At which pressure does GdBi2IO4 (P4/mmm) attain a band gap of 1.236 eV (tolerance 0.010 eV)? This is addressed with PBEsol calculations performed in VASP. Calculations are available only at the following settings: 0, 2, 4 and 6 GPa.

The first run, at 0 GPa, gives 1.262 eV. With the first result, obtained at the end of the range, exceeding the target, the remaining candidates all lie on one side. 2 GPa follows and yields 1.198 eV. Neither 0 GPa nor 2 GPa, two neighbouring settings whose results enclose the target of 1.236 eV, comes within the tolerance. 0 GPa is closest, with 1.262 eV. By linear interpolation, the target would be reached at about 0.8 GPa.